**Al2Cu (I4/mcm): finding the share of Cu replaced by V that gives a chosen distance to the site's neighbours**

For Al2Cu (I4/mcm), the distance to the site's neighbours depends on the share of Cu replaced by V. Runs with PBEsol in the unnamed code are used to find where it equals 2.5529 Å, within 0.0020 Å. Only the settings 0, 6.25, 12.5 and 25 % can be computed.

A first calculation at 0 % gives 2.5282 Å. With the first run at the edge of the range and its value too low, one side of the range is closed. The next run is at 6.25 %. Its value is 2.5541 Å. This value is close enough to the target of 2.5529 Å. No further run is needed.